Among 15 point defects in crystals that contain oxygen, we looked for one with a substitution energy of 4.32 eV, within 0.20 eV. The substitution energy was calculated with PBEsol in VASP, candidate by candidate.

The change in volume per atom of every candidate was already known from earlier calculations. Here they are.

<table>
<tr><th>candidate</th><th>crystal structure</th><th>defect</th><th>change in volume (%)</th></tr>
<tr><td>Nb4Ag2O11</td><td>R3c</td><td>N-doped, cell of 34 atoms</td><td>0.7</td></tr>
<tr><td>In3BiO6</td><td>R3</td><td>Ce-doped, cell of 30 atoms</td><td>2.8</td></tr>
<tr><td>AgSbO3</td><td>Fd-3m</td><td>Ge-doped, cell of 40 atoms</td><td>-2.2</td></tr>
<tr><td>Si2GeSnO8</td><td>Immm</td><td>Ga-doped, cell of 48 atoms</td><td>-1.2</td></tr>
<tr><td>CdO</td><td>rock salt</td><td>Li-doped, cell of 32 atoms</td><td>-1.6</td></tr>
<tr><td>MgHfTiO5</td><td>C2/m</td><td>Zr-doped, cell of 48 atoms</td><td>0.2</td></tr>
<tr><td>SrHfO3</td><td>I4/mcm</td><td>P-doped, cell of 30 atoms</td><td>4.2</td></tr>
<tr><td>ZnO</td><td>zinc blende</td><td>Pt-doped, cell of 32 atoms</td><td>1.6</td></tr>
<tr><td>ReW2O9</td><td>Cmmm</td><td>P-doped, cell of 24 atoms</td><td>5.2</td></tr>
<tr><td>Li2TaSbO6</td><td>R3</td><td>Mo-doped, cell of 40 atoms</td><td>-0.4</td></tr>
<tr><td>Li7NbO6</td><td>R3</td><td>Pb-doped, cell of 28 atoms</td><td>9.3</td></tr>
<tr><td>ZnSnO3</td><td>R-3</td><td>Bi-doped, cell of 40 atoms</td><td>1.6</td></tr>
<tr><td>NaSn2BiO6</td><td>R3</td><td>Ga-doped, cell of 30 atoms</td><td>-1.9</td></tr>
<tr><td>Li3ClO</td><td>Pm-3m</td><td>F-doped, cell of 40 atoms</td><td>3.3</td></tr>
<tr><td>GeNi2O4</td><td>spinel</td><td>Ga-doped, cell of 28 atoms</td><td>-0.3</td></tr>
</table>

We relied on a trend seen in point defects in crystals that contain oxygen. Where the change in volume per atom was larger, the substitution energy was mostly higher too. The next candidate was picked on that basis.

1. The first candidate was Ga-doped Si2GeSnO8. Its substitution energy came out as 0.34 eV.
2. That was too low. So a crystal with a larger change in volume per atom came next: Ce-doped In3BiO6, with 2.8 %. It gave -3.70 eV.
3. The value for Ce-doped In3BiO6 went the wrong way. Change in volume per atom did not explain everything. We kept searching. Since the value was too low, I went for Pb-doped Li7NbO6, with a larger change in volume per atom of 9.3 %. It came out at 5.47 eV.
4. Too high. The next candidate needed a smaller change in volume per atom. P-doped ReW2O9 had 5.2 % and gave 4.30 eV.

That result lay within the tolerance. This was the crystal looked for, found after four runs.